Crystals of space group Pa-3 and their volumes per atom: finding a match

The goal is a volume per atom of 9.378 Å³, with a tolerance of 0.700 Å³, among 17 crystals of space group Pa-3. We work through them one by one with PET-OMat-S calculations in UPET 0.3.1. The table gives the mean atomic mass for each candidate, which we have already.

<table>
<tr><th>candidate</th><th>mean atomic mass (u)</th></tr>
<tr><td>PdTe2</td><td>121</td></tr>
<tr><td>NiSe2</td><td>72</td></tr>
<tr><td>GaSb</td><td>96</td></tr>
<tr><td>ZnSb2</td><td>103</td></tr>
<tr><td>PdSb2</td><td>117</td></tr>
<tr><td>CoAs2</td><td>70</td></tr>
<tr><td>PdS2</td><td>57</td></tr>
<tr><td>SnO2</td><td>50</td></tr>
<tr><td>PtBi2</td><td>204</td></tr>
<tr><td>OsSe2</td><td>116</td></tr>
<tr><td>HfO2</td><td>70</td></tr>
<tr><td>AuSb2</td><td>147</td></tr>
<tr><td>GeO2</td><td>35</td></tr>
<tr><td>CoP2</td><td>40</td></tr>
<tr><td>MgO2</td><td>19</td></tr>
<tr><td>MoTe2</td><td>117</td></tr>
<tr><td>NiS2</td><td>41</td></tr>
</table>

Among crystals of space group Pa-3, a higher mean atomic mass has mostly gone with a larger volume per atom in earlier results, so we can use the mean atomic mass as a guide.

1. So we try HfO2 first, and the volume per atom is 11.558 Å³.
2. The value is above the target, so we move to PdS2, with its lower mean atomic mass of 57 u. It gives 17.555 Å³.
3. Against what the rule of thumb suggests, PdS2 takes us further from the target, which shows the mean atomic mass isn't the whole story. We're over the target, so the next candidate should have a lower mean atomic mass. MgO2 has 19 u, and it comes out at 9.806 Å³.

That is within the tolerance, so this crystal is the one we were looking for, found after three runs.